# Si4SnC5 (P3m1): control of the volume per atom by variation of the biaxial strain in the (0001) plane

Runs at different values of the biaxial strain in the (0001) plane were performed with GFN1-xTB in tblite 0.8.0 in order to bring the volume per atom of Si4SnC5 (P3m1) to 11.96 Å³, within 0.02 Å³. Runs are possible at -0.8, 0, +0.8 and +1.6 % only, and no other settings were considered.

At −0.8 %, a value of 11.50 Å³ is obtained. Because stretching a crystal usually gives it more volume, and the current value is too low, the search was moved to 0 %. There, 11.65 Å³ was obtained. The straight line through the two latest values crosses the target at roughly +1.65 %. Accordingly, +1.6 % is chosen as the nearest available setting, and 11.95 Å³ is obtained. Since the deviation from 11.96 Å³ is within the tolerance, this setting was accepted and the search was terminated after three runs.